We look for the strain along [111] under uniaxial stress at which GaIn3P4 (P-43m) has a band gap of 0.663 eV. A result within 0.004 eV of this counts as a match. All runs use PBEsol in Quantum ESPRESSO. To answer this, we work with a short list of settings: -3, -2, -1 and 0 %. No other settings can be used for the runs.

We begin at 0 %. This first run gives 0.751 eV. With -2 %, the next run gives 0.698 eV. We chose this setting because the first run, made at one end of the range, gave a value that was too high, which leaves only the settings on one side. The last two runs define a straight line, and that line reaches the target near -3.3 %. The closest setting on offer is -3 %. It gives 0.665 eV. This is close enough to the target of 0.663 eV, so the search ends after three runs.

The table below lists every run described above, in the order in which it was made.

<table>
<tr><th>strain (%)</th><th>band gap (eV)</th></tr>
<tr><td>0</td><td>0.751</td></tr>
<tr><td>-2</td><td>0.698</td></tr>
<tr><td>-3</td><td>0.665</td></tr>
</table>